For HfWO5 (Pm), the biaxial strain in the (001) plane is sought at which the in-plane stress amounts to 5.332 GPa, with a tolerance of 0.600 GPa. Calculations with PBE in SIESTA 5.4.2 serve to find it. The settings open to calculation are restricted to -2, -1, +1 and +2 %.

A value of −6.283 GPa results from the first run, at −2 %.

The value obtained so far is too low. Since more stretching needs more tensile stress, the next run is made at −1 %, which gives −3.156 GPa.

If the last two runs are joined by a straight line, the target is reached at about +1.7 %. The nearest setting that can be used is +2 %, where the value is 5.449 GPa.

This value lies within the tolerance of the target, so the search is concluded after three runs.